Among 8 films with (110) faces that contain oxygen, I looked for an ionisation energy of 4.780 eV to within 0.100 eV, calculating one candidate at a time with PBE in SIESTA. The structures themselves come from an earlier relaxation with PBEsol.

For each candidate, the band gap is known from earlier calculations. Here are the values.

```
candidate	crystal structure	film	band gap (eV)
TiO2(110)	C2/m	3.6 Å	3.210
Mg2As2O7(110)	C2/m	10.2 Å	3.402
LuNbO4(110)	I4_1/amd	5.0 Å	3.772
WSiO4(110)	I4_1md	6.5 Å	0.312
ZrHfO4(110)	I4_1/a	7.1 Å	3.528
VCrO4(110)	Cmcm	13.8 Å	0.219
SiCO4(110)	C222_1	13.3 Å	2.880
Mg2ZnSnO4(110)	I4mm	6.5 Å	1.898
```

Earlier results offer a useful hint for films with (110) faces that contain oxygen. Those with a larger band gap mostly also have a higher ionisation energy, so I chose with that in mind. The search opens with SiCO4(110), whose ionisation energy turns out to be 8.503 eV. That is too high, so next comes a crystal with a smaller band gap: VCrO4(110), with 0.219 eV. It gives 4.625 eV. A straight line through the last two results puts the target at a band gap of about 0.325 eV. Of the remaining candidates, WSiO4(110) comes nearest (0.312 eV), and it gives 4.723 eV. At 4.723 eV, WSiO4(110) hits the target. I needed three runs to get there.